**The biaxial strain in the (10-10) plane at which ZnCd3SeS3 (R3m) attains a specified minimum direct gap**

The aim is to find the biaxial strain in the (10-10) plane at which ZnCd3SeS3 (R3m) attains a minimum direct gap of 1.098 eV (tolerance 0.009 eV). Calculations with revTPSS in VASP 6.6.1 are used to answer this. The structures used here are those obtained from an earlier relaxation with PBEsol. The admissible settings are limited to 0, +0.8, +1.6 and +2.4 %.

The search begins at +0.8 %, which gives 1.215 eV. The first value lies above the target. To determine which way to proceed, a second calculation is made at +1.6 %, giving 1.155 eV. The straight line through the previous two results meets the target at about +2.36 %. Taking the nearest available setting, +2.4 %, the value obtained is 1.093 eV. The search is complete after three runs: +2.4 % gives 1.093 eV, meeting the target.

All runs are summarised in the following table in chronological order.

| strain (%) | minimum direct gap (eV) |
|---|---|
| 0.8 | 1.215 |
| 1.6 | 1.155 |
| 2.4 | 1.093 |